The density of Ga2InAsP2 (P3m1) should come to 5.13 g/cm³, within 0.02 g/cm³. Runs with PBEsol in VASP search for the pressure that gives it. Runs are possible only at 0, 2, 4 and 6 GPa.

Starting at 0 GPa gives 4.78 g/cm³. Because pressure raises the density, a value that is too low points to 4 GPa as the next setting. It gives 5.03 g/cm³. A straight line through the two latest runs hits the target at about 5.6 GPa. At 6 GPa, the nearest available setting, the result is 5.13 g/cm³. With this result inside the tolerance, the search is complete.